The following runs, performed with PBEsol in VASP 6.6.1, seek the pressure that brings the longitudinal speed of sound of LuPO4 (I4_1/amd) to 6.529 km/s, with a tolerance of 0.030 km/s. Calculations are available only at the following settings: 0, 3, 6 and 12 GPa.

The first run, at 0 GPa, gives 6.231 km/s.

At the extreme setting used first, the value was too low. This leaves only the settings on one side to be tried. The run at 6 GPa gives 6.546 km/s.

This is close enough to the target of 6.529 km/s to satisfy the tolerance. The search therefore ends, having required two runs.